Pressure as a control on the lattice parameter c of AlB3N4 (Pmm2)

At which pressure does the lattice parameter c of AlB3N4 (Pmm2) reach 4.6899 Å, within 0.0008 Å? I answer this question with calculations using PBE+D3(BJ) in Quantum ESPRESSO. Calculations are available only at the following settings: 0, 1, 2, 3 and 4 GPa.

The run at 0 GPa, with which I began, gives 4.7061 Å. It is known that pressure usually shortens the lattice parameters. With the current value too high, this points me towards 1 GPa, where the result is 4.7017 Å.

On a linear estimate from the last two runs, the target lies at about 3.7 GPa. The next run was therefore at 4 GPa, which is as close as the settings allow, and it gives 4.6899 Å. That is close enough to 4.6899 Å, and the search is complete.